There are 13 crystals of space group P2/m that contain oxygen to choose from, and the goal is a volume per atom of 15.29 Å³ within 0.20 Å³. Candidates are calculated in turn with PET-OMat-S in UPET. The following list gives the mean atomic mass of each candidate, known in advance.

\begin{tabular}{lr}
\hline
candidate & mean atomic mass (u) \\
\hline
BaSrP4O12 & 30 \\
NbMo3O8 & 42 \\
WTeO6 & 51 \\
ReMoO6 & 47 \\
SrEuO2 & 68 \\
Mg7CdO8 & 26 \\
SiSn3O8 & 43 \\
Ti3NbO8 & 30 \\
Mg7ZnO8 & 23 \\
TiNb3O8 & 38 \\
NbV3O8 & 31 \\
Si3SnO8 & 28 \\
AlAgSb4O12 & 45 \\
\hline
\end{tabular}

The choice follows a trend seen in earlier results for crystals of space group P2/m that contain oxygen: those with a higher mean atomic mass mostly have a larger volume per atom as well. First up is AlAgSb4O12. Its volume per atom comes out at 12.31 Å³. The result is below the target, so I moved to a crystal with a higher mean atomic mass, namely SrEuO2 at 68 u. It gives 17.02 Å³. The last result lies above the target. Going to a lower mean atomic mass, the choice is WTeO6 with 51 u, giving 15.25 Å³. That is within the tolerance, so this crystal is the one being looked for.